We calculate the Young's modulus of 13 crystals that contain magnesium one by one with MACE-MPA-0 in MACE until one lands within 6.0 GPa of 148.7 GPa. The following table gives the volume per atom of the candidates, taken from earlier calculations.

| candidate | structure | volume per atom (Å³) |
|---|---|---|
| Mg4SiGeO8 | F-43m | 10.14 |
| Mg3Te2Se | P3m1 | 31.79 |
| Mg4CdTe5 | R3m | 34.79 |
| MgZnCuO3 | P3m1 | 12.23 |
| Mg3Zn2Se5 | C2/m | 20.22 |
| MgSnN2 | R3m | 14.62 |
| NaMg14Ta | P-6m2 | 22.47 |
| MgSi2SnO7 | C2 | 11.63 |
| SrLi8MgB4O12 | P2/m | 10.25 |
| BaLi2MgAsPO8 | P3 | 12.03 |
| Mg6TeSe3S2 | P3m1 | 26.94 |
| Mg2AgAu | Heusler | 18.10 |
| Mg2TeS | R3m | 28.71 |

Earlier results for crystals that contain magnesium show that a larger volume per atom mostly goes with a lower Young's modulus. This guides the choice of the next candidate.

Starting with Mg2AgAu, we obtain 69.5 GPa. Too low. The next choice is Mg4SiGeO8, with a smaller volume per atom of 10.14 Å³, and it returns 249.7 GPa. Fitting a straight line to the last two points gives a volume per atom of roughly 14.60 Å³. Of the remaining crystals, MgSnN2 comes closest at 14.62 Å³. It yields 148.2 GPa. This crystal satisfies the target of 148.7 GPa within the tolerance, and the search closes after three runs.